This search asks which of 10 crystals that contain gallium has a density of 4.829 g/cm³, within 0.090 g/cm³. We calculate the density with PBE in VASP, one candidate at a time.

The mean atomic mass is available in advance for every candidate and appears in the table below.

```
candidate       structure  mean atomic mass (u)
AlGa2P2N             Imm2                  40.4
Cs2KGaF6            Fm-3m                  48.9
Al2GaInSb2As2          C2                  79.0
Li2GaPb            P4/mmm                  72.7
YAl4Ga2InO12           R3                  32.2
AlGaIn2P4           P-42m                  56.3
Ga4SbAs4P              Cm                  73.1
Ga5Bi2Sb3             R3m                 113.2
GaBSbP         I2_12_12_1                  58.3
Ga3Ag3Sn2            Pmm2                  96.3
```

This trend holds for crystals that contain gallium in earlier results: as the mean atomic mass gets higher, the density mostly gets higher. It guides which candidate comes next. The first candidate is AlGaIn2P4, with a density of 3.980 g/cm³. That is too low, so the next candidate has a higher mean atomic mass: Ga4SbAs4P, at 73.1 u. It gives 4.862 g/cm³. The answer is Ga4SbAs4P, which gives 4.862 g/cm³ and so meets the target.